Which pressure gives ScAuGe (P6_3mc) a mean nearest-neighbour distance of 2.66 Å, within 0.01 Å? Runs with PBE in GPAW settle the question. Calculations are available only at the following settings: 0, 5, 10 and 15 GPa.

The search begins at 0 GPa, with a result of 2.70 Å.

It is known that pressure usually brings the atoms closer together. As the value is too high, the search moves to 5 GPa and obtains 2.66 Å.

The result meets the target of 2.66 Å within the tolerance, so no further run is needed. The search took two runs.